Reaching a chosen density in Ti5Pt5Si2Ge3 (R3m) by adjusting the biaxial strain in the (0001) plane

At which biaxial strain in the (0001) plane does Ti5Pt5Si2Ge3 (R3m) attain a density of 9.61 g/cm³, within 0.03 g/cm³? PBEsol calculations in VASP address this. Within this study, simulations are restricted to -1.2, 0, +1.2 and +2.4 %.

At 0 %, the initial calculation yields 9.70 g/cm³.

At this stage the result is too high. It is known that stretching a crystal usually lowers its density. The search therefore moves to +1.2 %, which yields 9.55 g/cm³. Since neither 0 % nor +1.2 % gives a result within the tolerance, no setting is found, even though these neighbours bracket the target of 9.61 g/cm³. The closest is +1.2 %, at 9.55 g/cm³. By linear interpolation, the target corresponds to about +0.7 %.